## Finding the thickness of a film with (11-20) faces that gives TaNbAsP (P3m1) the work function we want

At what thickness of a film with (11-20) faces does the work function of TaNbAsP (P3m1) reach 4.39 eV, to within 0.02 eV? In this example we answer that question with PBE calculations in Quantum ESPRESSO. We are limited to a fixed set of settings here, namely 5.1, 6.7, 8.4 and 10.1 Å, so no other values can be chosen.

The first run, at 5.1 Å, gives 4.47 eV. Our first run sat at one end of the range of settings, and the value it gave was too high. The only way forward is towards the other end, so we try 8.4 Å next and obtain 4.18 eV.

Since the target falls between the values at 5.1 Å and 8.4 Å, the next run is at 6.7 Å, in between. This gives 4.39 eV. This lies within the tolerance, so the search is finished after three runs.